Screening crystals that contain gallium for a target volume per atom

The question is which of 12 crystals that contain gallium has a volume per atom of 21.854 Å³, within 0.700 Å³. I calculate the volume per atom with PET-MAD-S 1.6 in UPET, one candidate at a time. The table below gives the known mean atomic mass of each candidate.

\begin{tabular}{lr}
\hline
candidate & mean atomic mass (u) \\
\hline
AlGaIn2S6 (R3) & 51.9 \\
GaMo6As (Pm-3) & 90.0 \\
Al2GaSb3 (Imm2) & 81.5 \\
GaAuTe2 (R3m) & 130.5 \\
Al2GaSbP2 (P3m1) & 51.2 \\
Al2Ga3InAsN5 (P3) & 43.6 \\
AlGa4P5 (Imm2) & 46.1 \\
AlGa2InSb4 (Ima2) & 96.0 \\
YSc3GaN5 (Cmcm) & 36.4 \\
Al3Ga3As2P4 (Cm) & 47.0 \\
Ga2Tl2SeS3 (Pm) & 90.4 \\
Ga2AgAuS4 (P222\_1) & 71.6 \\
\hline
\end{tabular}

I picked the candidate using earlier results for crystals that contain gallium, where the volume per atom is mostly larger when the mean atomic mass is higher. Starting with YSc3GaN5, I obtain a volume per atom of 11.736 Å³. Since the result is below the target, I picked a crystal with a higher mean atomic mass: Al2GaSb3, at 81.5 u. It gives 29.348 Å³. Linear estimate from the last two results: a mean atomic mass of about 62.3 u. Nearest remaining candidate: Ga2AgAuS4, with 71.6 u. Result: 21.521 Å³. The result meets the target value 21.854 Å³, so this is the crystal I was looking for.